We calculate the Fermi velocity of 11 crystals of space group P-6m2 one by one with r2SCAN+rVV10 in the unnamed code until one lands within 0.3 ×10⁵ m/s of 1.6 ×10⁵ m/s. Each candidate's mean atomic mass is already known and appears below.

| candidate | mean atomic mass (u) |
|---|---|
| ZnGeN2 | 41.51 |
| MgSiN2 | 20.10 |
| ZrWSi2 | 82.81 |
| InCu2Sb | 90.92 |
| Cu2SeS | 59.53 |
| ZrWGe2 | 105.08 |
| CdSiN2 | 42.13 |
| Al2CuAg | 56.34 |
| Ni2SeS | 57.10 |
| TaNbP2 | 83.95 |
| Fe2SeS | 55.68 |

Among crystals of space group P-6m2, those with a higher mean atomic mass mostly have a higher Fermi velocity, according to earlier results. We use this to choose the next candidate.

1. Starting with ZrWGe2, we obtain 3.9 ×10⁵ m/s.
2. Too high. The next choice is TaNbP2, with a lower mean atomic mass of 83.95 u, and it returns 4.2 ×10⁵ m/s.
3. TaNbP2 breaks the rule of thumb and moves the value away from the target. Other factors besides mean atomic mass clearly matter, so the search proceeds. To bring the value down, we pick a crystal with a lower mean atomic mass, Cu2SeS at 59.53 u. It gives 4.4 ×10⁵ m/s.
4. The value for Cu2SeS goes the wrong way despite its mean atomic mass. The rule of thumb has limits, and the search carries on. To bring the value down, we pick a crystal with a lower mean atomic mass, ZnGeN2 at 41.51 u. It gives 3.6 ×10⁵ m/s.
5. Above target. Next comes MgSiN2, with a lower mean atomic mass (20.10 u), and the result is 1.7 ×10⁵ m/s.

That result matches the target within the tolerance, and this crystal is the one the search looks for.